The question is at which biaxial strain in the (010) plane the band gap of Si2GeN4 (Cc) comes to 3.47 eV, within 0.01 eV. The runs use GFN1-xTB in tblite. The available settings are -1, -0.5, 0, +0.5 and +1 %. No other setting can be run.

The first run, at 0 %, gives 3.54 eV.

Above the target. One point gives no direction. Second run at -1 %: 3.65 eV.

From the last two runs, a straight line puts the target at about +0.64 %. At +0.5 %, the closest setting, the run gives 3.47 eV.

The target 3.47 eV is met within the tolerance. The search ends here.